Band gap of FeTeSe (Pmn2_1) as a function of strain along [010] under uniaxial stress

At what strain along [010] under uniaxial stress does the band gap of FeTeSe (Pmn2_1) equal 0.25 eV to within 0.01 eV? This is determined by AM05 calculations in Quantum ESPRESSO. Crystal structures were relaxed beforehand with PBEsol. Calculations are available only at the following settings: -1.5, -0.75, 0 and +0.75 %.

The first run, at 0 %, gives 0.20 eV. Too low. With one point the direction is undetermined, so the next run is at −0.75 %: 0.25 eV. The result lies within the tolerance, so the search ends here.